This search goes through 11 crystals that contain indium to find one with a formation energy of -1.531 eV/atom, within 0.050 eV/atom. The formation energy is calculated with PBEsol in Quantum ESPRESSO 7.5, one candidate at a time.

Earlier calculations give the mean nearest-neighbour distance of each candidate, listed in the table below.

| candidate | mean nearest-neighbour distance (Å) |
|---|---|
| InNO3 (R3m) | 1.58 |
| LaInO3 (Pnma) | 2.20 |
| InCuSe2 (P3m1) | 2.45 |
| Sc3InN4 (R-3m) | 2.24 |
| Ga4InSb3As2 (I-4m2) | 2.57 |
| Li2InRhO4 (P-3m1) | 1.85 |
| AlGa2InSb2As2 (Pm) | 2.53 |
| AlGaIn2P4 (P-4m2) | 2.42 |
| In5As4P (I-4m2) | 2.61 |
| AlGaIn2As4 (P3m1) | 2.52 |
| CrInAsO6 (P312) | 1.92 |

Among crystals that contain indium, those with a larger mean nearest-neighbour distance have mostly shown a higher formation energy in earlier results. That rule guides the choice here. As a first try, LaInO3 gives -2.569 eV/atom. Because the result is too low, we choose In5As4P, whose mean nearest-neighbour distance of 2.61 Å is larger. Its result is -0.195 eV/atom. A straight line through the last two results puts the target at a mean nearest-neighbour distance of about 2.38 Å. Among the crystals left, AlGaIn2P4 comes nearest (2.42 Å), and it gives -0.334 eV/atom. The value lies above the target. A crystal with a smaller mean nearest-neighbour distance is therefore next: Sc3InN4, whose mean nearest-neighbour distance is 2.24 Å. It gives -1.520 eV/atom. Here we have found the crystal we wanted, after four runs.